The question addressed here is which of 8 crystals of space group R3m has a phonon-limited hole mobility at 300 K of 69.1 cm²/(V s), within 6.0 cm²/(V s). The phonon-limited hole mobility at 300 K is calculated with r2SCAN+D3(BJ) in VASP for one candidate at a time. Mobilities combine HSE06 bands (VASP) with GGA electron–phonon couplings (Quantum ESPRESSO). For each of the candidates, the band gap is known from previous calculations, as summarised in the table that follows.

```json
[
  {"candidate": "GaS", "band gap (eV)": 1.894},
  {"candidate": "InS", "band gap (eV)": 1.264},
  {"candidate": "Al2SeS", "band gap (eV)": 1.641},
  {"candidate": "AlSe", "band gap (eV)": 1.506},
  {"candidate": "InSe", "band gap (eV)": 0.822},
  {"candidate": "WTeS", "band gap (eV)": 0.746},
  {"candidate": "MoSeS", "band gap (eV)": 0.918},
  {"candidate": "InTe", "band gap (eV)": 0.739}
]
```

For crystals of space group R3m, earlier results indicate that a larger band gap mostly comes with a lower phonon-limited hole mobility at 300 K. This relation is used to direct the search. The search opens with InTe, for which the phonon-limited hole mobility at 300 K comes to 343.5 cm²/(V s). The result lies above the target, so the next candidate should have a larger band gap. This is GaS, whose band gap is 1.894 eV, and it yields 66.7 cm²/(V s). It follows that this is the crystal being looked for, found after two runs.